**How the strain along [100] under uniaxial stress sets the volume per atom of WP (Pnma)**

The aim here is to find the strain along [100] under uniaxial stress at which WP (Pnma) has a volume per atom of 14.745 Å³, to within 0.006 Å³, using PBE in the unnamed code. Runs are only possible at the following settings: -1, -0.5, 0, +0.5 and +1 %.

Our first run is at 0 % and gives 14.700 Å³. It is well established that stretching a crystal usually gives it more volume. With the current value too low, the sensible next choice is +1 %, and it yields 14.763 Å³. A linear estimate from the last two results puts the target near +0.71 %. We therefore run at +0.5 %, the closest available setting, and obtain 14.732 Å³. Between +0.5 % and +1 %, which sit next to each other among the available settings, the result crosses the target of 14.745 Å³. Neither one falls within the tolerance, though, so the search stops without a match. +0.5 % comes closest with 14.732 Å³, and a straight line between the two would hit the target near +0.71 %.